Which pressure gives MnGeO3 (R3c) a density of 5.970 g/cm³? A deviation of up to 0.010 g/cm³ is accepted. The density is calculated with PBEsol+U in VASP. The choice of setting is limited to 0, 2.5, 5, 7.5 and 10 GPa.

Start at 10 GPa. This gives 6.042 g/cm³. So far the result is too high. We know that pressure raises the density. That points to 7.5 GPa, which gives 5.976 g/cm³. The target is 5.970 g/cm³, and this result lies within the tolerance. We stop here.